At which biaxial strain in the (10-10) plane does the strain normal to the plane of MgCdSe2 (R3m) come to 0.952 %, within 0.100 %? We answer this with PBE calculations in VASP. We can run the calculation at -1, -0.5, +0.5 and +1 %, and at no other setting.

We start at +1 %. The result is −0.990 %.

The value so far is too low. We know that a crystal that is stretched in a plane usually gets thinner across it. The next setting is therefore −0.5 %. It gives 0.503 %.

A straight line through the last two runs reaches the target at about −0.95 %. The nearest available setting is −1 %. It gives 1.010 %.

This meets the target. The answer is −1 %, with 1.010 %. The search took three runs.